Screening of crystals of two elements by minimum direct gap

The aim was to find which of 13 crystals of two elements had a minimum direct gap of 2.151 eV, within 0.100 eV. The minimum direct gap was calculated with LDA in Elk for one candidate at a time. The calculations used structures that had previously been relaxed with rev-vdW-DF2.

The mean atomic mass of each candidate was already known and is listed in the following table.

```json
[
  {"candidate": "SiSe2", "structure": "CdI2 type", "mean atomic mass (u)": 62.0},
  {"candidate": "PbSe", "structure": "Cmcm", "mean atomic mass (u)": 143.1},
  {"candidate": "SrO", "structure": "P4/nmm", "mean atomic mass (u)": 51.8},
  {"candidate": "BN", "structure": "wurtzite", "mean atomic mass (u)": 12.4},
  {"candidate": "TlCl", "structure": "Cmcm", "mean atomic mass (u)": 119.9},
  {"candidate": "ZnO", "structure": "rock salt", "mean atomic mass (u)": 40.7},
  {"candidate": "BP", "structure": "P-6m2", "mean atomic mass (u)": 20.9},
  {"candidate": "BN", "structure": "Fmm2", "mean atomic mass (u)": 12.4},
  {"candidate": "PbSe", "structure": "rock salt", "mean atomic mass (u)": 143.1},
  {"candidate": "WTe2", "structure": "P6_3/mmc", "mean atomic mass (u)": 146.3},
  {"candidate": "TeSe2", "structure": "C2/m", "mean atomic mass (u)": 95.2},
  {"candidate": "InCl", "structure": "Cmcm", "mean atomic mass (u)": 75.1},
  {"candidate": "MoS2", "structure": "P6_3/mmc", "mean atomic mass (u)": 53.4}
]
```

Among crystals of two elements, a higher mean atomic mass had been found mostly to go with a smaller minimum direct gap in earlier results. The search made use of this trend.

The first calculation, for PbSe (Cmcm), yielded 0.644 eV.

As the value fell short of the target, the next candidate was TlCl, whose mean atomic mass was lower at 119.9 u. The result was 2.137 eV.

The value agreed with the target of 2.151 eV, so this crystal was taken as the one sought.